There are 12 crystals that contain arsenic to choose from, and the target is a minimum direct gap of 1.45 eV, within 0.06 eV. Each candidate gets its own r2SCAN+D3(BJ) calculation in the unnamed plane-wave code. The atoms sit where a prior relaxation with PBEsol placed them. The mean atomic mass of every candidate is already known and is listed below.

\begin{tabular}{lr}
\hline
candidate & mean atomic mass (u) \\
\hline
Ga3In2As5 (R3m) & 81.3 \\
Al4Ga4Sb3As5 (Pm) & 70.4 \\
Al3InSb2As2 (C2) & 73.6 \\
GaIn3As4 (Cm) & 89.2 \\
Al3InAs2P2 (C2) & 50.9 \\
AlGaIn2As3P (Cm) & 72.8 \\
AlIn4As3P2 (I-4m2) & 77.3 \\
Ga2In3As2P3 (R3m) & 72.7 \\
Al3InAs2N2 (C2) & 46.7 \\
AlGa2In3As3P3 (Cm) & 69.0 \\
AlIn2Sb2As (Imm2) & 95.8 \\
Ga5SbAs4 (Cm) & 77.0 \\
\hline
\end{tabular}

Guided by earlier results for crystals that contain arsenic, the search relies on the finding that those with a higher mean atomic mass mostly show a smaller minimum direct gap.

1. A calculation for Ga2In3As2P3 opens the search and yields 0.53 eV.
2. To bring the value up, a crystal with a lower mean atomic mass is chosen: Al3InAs2P2, at 50.9 u. It gives 1.93 eV.
3. Too high, then. Next is AlGa2In3As3P3, whose mean atomic mass of 69.0 u is higher, and it yields 0.69 eV.

After three runs, the search ends without a match. Judging by the results so far and the rule that steered the search, the crystal being sought should have a mean atomic mass between 50.9 u and 69.0 u, yet none of the untried candidates falls in that range. The nearest result came from Al3InAs2P2, at 1.93 eV.